The question is at which biaxial strain in the (0001) plane the volume per atom of NiRu (R-3m) reaches 12.540 Å³, within 0.030 Å³. This can be answered with calculations using r2SCAN in VASP 6.6.1. The set of settings is fixed at 0, +1, +2 and +3 %, and runs outside that set are not possible.

I started at 0 %, which gives 12.204 Å³.

Here it helps to recall that stretching a crystal usually gives it more volume. The value is currently too low, so the next run uses +1 % and gives 12.374 Å³.

Drawing a straight line through the last two points puts the target near +2.0 %. I used +2 %, the closest available setting, and got 12.545 Å³.

That falls within the tolerance around the target, which ends the search.